The target is a band gap of 2.85 eV for SnO2 (P4_2/mnm), within 0.01 eV, and the variable to adjust is the biaxial strain in the (001) plane. Each run was a calculation with mBJ in VASP 6.6.1. The geometries come from an earlier relaxation with PBEsol. Only a fixed set of settings was available for the calculations, namely -1, 0, +1 and +2 %, so the answer has to be one of these.

I started at +1 %, which gives 2.75 eV. Since this is too low and a single run gives no direction, a second run followed at 0 %, giving 2.85 eV. The result is within the tolerance of the target, so the search finished after two runs.